**Finding the biaxial strain in the (110) plane that gives Ni (fcc) a target density**

Calculations with SevenNet-0 in SevenNet are used to find out at which biaxial strain in the (110) plane the density of Ni (fcc) equals 8.95 g/cm³, to within 0.01 g/cm³. Runs are available only at the following settings: 0, +0.5, +1 and +1.5 %.

A first run is made at 0 %. It gives 9.06 g/cm³. The next setting follows from the fact that stretching a crystal usually lowers its density. Since the value so far is too high, the run is made at +0.5 %, and the result is 9.01 g/cm³.

From the last two runs, a linear estimate puts the target at about +1.10 %. The run is made at +1 %, the nearest available setting, and gives 8.95 g/cm³. This value matches 8.95 g/cm³ within the tolerance, which ends the search.